The task is to find the pressure at which BAs (zinc blende) has a lattice parameter a of 4.6568 Å, within 0.0070 Å. The runs use GFN1-xTB in tblite 0.8.0. Only the following settings are available: 0, 4, 8, 12 and 16 GPa.

A first calculation at 12 GPa yields 4.6090 Å. Known from physics: pressure usually shortens the lattice parameters. With the current value too low, the search moves to 8 GPa and obtains 4.6386 Å.

A straight line through the last two runs reaches the target at about 5.5 GPa. The nearest available setting is 4 GPa, which gives 4.6722 Å. Conclusion: no setting meets the target. 4 GPa and 8 GPa are neighbours, and the target of 4.6568 Å falls between their results without either coming within the tolerance. Closest is 4 GPa at 4.6722 Å, and linear interpolation puts the target near 5.8 GPa.